## Screening crystals of three elements for a given effective hole mass

Which of 8 crystals of three elements has an effective hole mass of 0.959 mₑ, within 0.030 mₑ? I calculate the effective hole mass one candidate at a time with rSCAN in GPAW. I used structures that had already been relaxed with PBEsol.

For each candidate, the minimum direct gap is already known from earlier calculations:

```
candidate,structure,minimum direct gap (eV)
Al8AsP7,Cm,0.902
AlInO3,P6_3/mmc,3.310
LiInO2,I4_1/amd,3.207
Si3PbC4,P3m1,1.384
LiGaS2,P-3m1,2.462
Lu2H2C,I-4m2,1.595
ScGaN2,R3m,2.829
AlIn2N3,P3m1,0.708
```

Guide for the choice: in earlier results for crystals of three elements, crystals with a larger minimum direct gap have mostly had a larger effective hole mass.

First, ScGaN2: 0.828 mₑ.

Below the target, so the next candidate should have a larger minimum direct gap. LiInO2, at 3.207 eV, gives 0.968 mₑ.

That puts it within the tolerance of the target, so this is the crystal sought, found after two runs.